# Target change in volume per atom in lead-doped crystals that contain platinum

Which of 8 lead-doped crystals that contain platinum has a change in volume per atom of 2.75 % within 0.08 %? Candidates calculated in turn with EAM using LAMMPS 22 Jul 2025. From earlier calculations, distance to the site's neighbours is already available for each candidate:

```
candidate  crystal structure                      defect  mean distance to neighbours (Å)
Al3Pt5                  Pbam  Pb-doped, cell of 32 atoms                            2.926
PdPt                    R-3m  Pb-doped, cell of 32 atoms                            2.888
AlPt3             Cu3Au type  Pb-doped, cell of 32 atoms                            2.920
Al2Pt           antifluorite  Pb-doped, cell of 24 atoms                            2.789
Pt                       fcc  Pb-doped, cell of 27 atoms                            2.893
Fe3Pt             Cu3Au type  Pb-doped, cell of 32 atoms                            2.734
AuPt7                  Fm-3m  Pb-doped, cell of 32 atoms                            2.953
Au4Pt                   R-3m  Pb-doped, cell of 35 atoms                            3.015
```

The choice of candidates relies on earlier results for lead-doped crystals that contain platinum, in which a larger distance to the site's neighbours has mostly come with a smaller change in volume per atom.

The first candidate, Pb-doped AuPt7, gives 2.95 %. Too high, so the search moves to a larger distance to the site's neighbours. Pb-doped Au4Pt, with 3.015 Å, gives 2.77 %. Accepted as the crystal looked for. Total: two runs.